Goal: a volume per atom of 21.42 Å³ (tolerance 0.07 Å³) for PtSnS4 (C2/m), by adjusting the biaxial strain in the (001) plane. Method: PET-MAD-S 1.6+D3(BJ) in UPET. Calculations can be carried out at -1.5, 0, +1.5 and +3 % and at no other setting.

I began with a run at 0 %, which gave 20.94 Å³. At this point the result is too low. I know that stretching a crystal usually gives it more volume, so the next setting to try is +3 %. It gave 21.90 Å³. A straight line through the last two runs reaches the target at about +1.5 %. The nearest available setting is +1.5 %, which gave 21.42 Å³. The result lies within the tolerance of the target, so no further runs are needed.